The goal here is to find, among 11 silicon vacancies in crystals that contain tin, a crystal with a defect formation energy of 1.72 eV, within 0.10 eV. Each candidate is calculated separately with PET-OMAD-S in UPET. The outward shift of the neighbours of each candidate is known from earlier calculations and is listed below.

```
candidate,crystal structure,defect,mean outward shift of neighbours (Å)
Si6GeSn,Pm,"Si vacancy (site 2 of 6), cell of 31 atoms",0.230
Si5GeSn6,Cm,"Si vacancy (site 1 of 5), cell of 23 atoms",-0.461
Si10GeSn,Cm,"Si vacancy (site 8 of 10), cell of 35 atoms",-0.391
Si3GeSnC3,P3m1,"Si vacancy (site 3 of 3), cell of 31 atoms",0.243
Si3Ge4Sn,P-43m,"Si vacancy, cell of 31 atoms",-0.316
Si2GeSn,Pmm2,"Si vacancy (next to 4 Sn), cell of 23 atoms",-0.392
Si5Sn3,P3m1,"Si vacancy (site 4 of 5), cell of 31 atoms",-0.490
Si2GeSnC2,P3m1,"Si vacancy (4-fold site), cell of 23 atoms",-0.028
SiSn7,P3m1,"Si vacancy, cell of 31 atoms",-0.449
Si7Ge4Sn,Cm,"Si vacancy (site 6 of 7), cell of 23 atoms",-0.420
Si4GeSn5,R3m,"Si vacancy (next to 3 Ge and 1 Sn), cell of 29 atoms",-0.459
```

In earlier results for silicon vacancies in crystals that contain tin, the outward shift of the neighbours and the defect formation energy mostly rise together, so a larger outward shift of the neighbours points to a higher defect formation energy. This guides the choice.

The search starts with the Si vacancy in Si2GeSn, which gives 1.14 eV.

Since the result is below the target, we look for a larger outward shift of the neighbours. The Si vacancy in Si3Ge4Sn, at −0.316 Å, gives 1.72 eV.

This crystal is the one we were looking for, so the search ends after two runs.